The share of Se replaced by S giving a lattice parameter c of 5.2272 Å ± 0.0200 Å for CaSeO3 (Pnma) is sought. Runs are made with PBE in VASP 6.6.1. Calculations can be carried out at 0, 25, 50, 75 and 100 % and at no other settings.

At 75 %, 5.1438 Å is obtained.

Below target. To learn the direction, 50 % is tried next: 5.2239 Å.

This falls within the tolerance, so no further settings were tried.